### Determination of the share of N replaced by C that sets the gap between filled and empty levels of TiSiGe2N4O2 (P1)

The task is to find the share of N replaced by C at which the gap between filled and empty levels of TiSiGe2N4O2 (P1) reaches 0.950 eV, within 0.040 eV. This is determined by calculations with PBEsol in VASP 6.6.1. Permitted settings for the runs: 0, 8.33, 12.5 and 25 %.

The first run, at 25 %, gives 0.726 eV. The first run used a setting at one end of the range, and its result was too low. Only settings on one side of it remain, so 8.33 % is run next. It gives 0.947 eV. The deviation from the target is within the tolerance, which ends the search.